Picking out one of the point defects in crystals that contain bismuth with a given maximum gap near the Fermi level

Among 9 point defects in crystals that contain bismuth, which one has a maximum gap near the Fermi level of 3.2 eV, within 0.1 eV? We calculate the maximum gap near the Fermi level one candidate at a time with r2SCAN in the unnamed plane-wave code.

Each candidate's change in volume per atom is already known from earlier calculations, and the table below lists them:

```
candidate    crystal structure                      defect  change in volume (%)
Li3Bi                    Fm-3m  Sb-doped, cell of 32 atoms                −0.886
YBi2BrO4                P4/mmm   I-doped, cell of 32 atoms                 1.752
LaBi2IO4                P4/mmm  Sn-doped, cell of 32 atoms                −0.818
Sr2Ca2BiSbO               I4mm  As-doped, cell of 35 atoms                −1.543
Li2NbBiO6                  R-3                      25% Sn                −0.585
AlCdBiTe                   R3m   P-doped, cell of 28 atoms                −2.318
V3Bi3N8                     Pm  Hf-doped, cell of 28 atoms                 0.733
Bi2TeO2                 I4/mmm  Se-doped, cell of 25 atoms                −1.540
Al4Bi2O9                  Pbam  Zn-doped, cell of 30 atoms                 2.109
```

We lean on earlier results for point defects in crystals that contain bismuth here, which show that those with a larger change in volume per atom mostly also have a larger maximum gap near the Fermi level. First up is I-doped YBi2BrO4, which gives 1.8 eV. We're below the target, so we pick Zn-doped Al4Bi2O9, whose change in volume per atom of 2.109 % is larger. That gives 3.2 eV. The result for Zn-doped Al4Bi2O9 is 3.2 eV, close enough to 3.2 eV, and that took two runs in total.